Goal for CoIrRu2Si8 (R3m): find the pressure at which its density reaches 6.61 g/cm³, within 0.02 g/cm³. We calculate this with PET-MAD-S 1.6 in UPET 0.3.1. The available settings are limited to 0, 3, 6 and 12 GPa, and the answer must be sought among these.

Starting point 6 GPa, result 6.72 g/cm³.

The value so far is too high. Since pressure raises the density, the next run uses 3 GPa, which gives 6.60 g/cm³.

That is within the tolerance, so the search stops here after two runs.